We want to find the strain along [1-100] under uniaxial stress at which the uniaxial stress of WMoSe2S2 (P-3m1) reaches -1.6 GPa, within 0.2 GPa. We answer this with calculations using PBE+D3(BJ) in VASP 6.6.1. Only the following settings are possible for the runs: -1, -0.5, +0.5 and +1 %.

We begin with a run at +1 %. It gives 2.0 GPa. The result was too high, so the setting had to change. From physics, more stretching needs more tensile stress. This points to -0.5 %, which gave -1.0 GPa. A straight line through the last two runs reaches the target at about -0.80 %. The nearest setting we can use is -1 %. It gives -2.1 GPa. The settings -1 % and -0.5 % are neighbours. The target of -1.6 GPa lies between their results. Neither result is within the tolerance. The closest one is -1 %, with -2.1 GPa. A straight line between the two results reaches the target at about -0.77 %.

The table below lists all runs in the order they were made.

| strain (%) | uniaxial stress (GPa) |
|---|---|
| 1 | 2.0 |
| -0.5 | -1.0 |
| -1 | -2.1 |